The task is to find the biaxial strain in the (100) plane at which the volume per atom of AlB2N3 (I-4m2) reaches 7.16 Å³, within 0.01 Å³. Calculations with PBEsol in Quantum ESPRESSO answer this. Calculations are available only at -1, -0.5, 0, +0.5 and +1 %.

A first calculation at 0 % yields 7.28 Å³. A result that is too high calls for a change of setting. The change is chosen because stretching a crystal usually gives it more volume. −0.5 % is taken next. It yields 7.22 Å³. The straight line through the last two points gives −1.00 %. The nearest possible setting is −1 %. There the value is 7.16 Å³. The tolerance is met. The search took three runs in total.

For reference, the following table gives every run in the order in which it was made.

```
strain (%)  volume per atom (Å³)
0                           7.28
−0.5                        7.22
−1                          7.16
```